# Determination of the share of Se replaced by Te that sets the mean nearest-neighbour distance of GaSe (R3m)

Target: a mean nearest-neighbour distance of 2.52 Å for GaSe (R3m), within 0.01 Å. Variable: share of Se replaced by Te. Method: r2SCAN+D3(BJ) in GPAW 26.7.0. The settings at which a run can be performed are 0, 25, 50, 75 and 100 %, and no intermediate values are available.

At 0 %, the first calculation yields 2.44 Å. The first run used the outermost setting and gave a value that is too low. Only settings on one side remain, so the next run uses 25 %. It gives 2.47 Å. A straight line through the two latest results gives about 67 %. The nearest setting that can be used is 75 %. It gives 2.52 Å. With this result inside the tolerance of the target, the search is complete.